The task is to find, among 10 crystals of four elements, a crystal with a minimum direct gap of 3.3 eV to within 0.1 eV. Each candidate is calculated in turn with r2SCAN+rVV10 in the unnamed code.

The candidates and their volumes per atom, known from earlier calculations, are listed below.

| candidate | structure | volume per atom (Å³) |
|---|---|---|
| AlGaIn3P5 | Cm | 23.2 |
| Ba2TaBiO6 | R-3 | 15.6 |
| Ba3BPO3 | P6_3/mmc | 22.0 |
| LiMoBiO6 | Imma | 15.7 |
| WMo3Te7Se | P3m1 | 25.0 |
| HfSiSn2O8 | P2 | 10.8 |
| ZrHfGe2O8 | Pmmm | 11.1 |
| YSc2In2N5 | Imm2 | 12.5 |
| GeBi3SbSe7 | P3m1 | 27.4 |
| Y2ZrSiO7 | Cm | 14.5 |

The choice of candidates was guided by earlier results for crystals of four elements, in which a larger volume per atom mostly came with a smaller minimum direct gap.

For the first candidate, YSc2In2N5, the calculation gives 1.4 eV. Since the result lies below the target, we turn to a crystal with a smaller volume per atom, namely HfSiSn2O8 (10.8 Å³), which yields 3.3 eV. That places it within the tolerance, and the search concludes after two runs.